Search over biaxial strain in the (100) plane for a set volume per atom of NbMnS4 (Amm2)

Goal for NbMnS4 (Amm2): find the biaxial strain in the (100) plane that gives a volume per atom of 18.43 Å³, to within 0.03 Å³. Runs are done in VASP 6.6.1 at the rev-vdW-DF2 level. We can set up runs at 0, +0.8, +1.6 and +2.4 % and at no other setting.

Beginning with 0 %, the value comes out at 18.02 Å³.

So far the value is too low. Known from physics: stretching a crystal usually gives it more volume. Next run uses +1.6 % and gives 18.44 Å³. That is within the tolerance of the target, so the search stops here.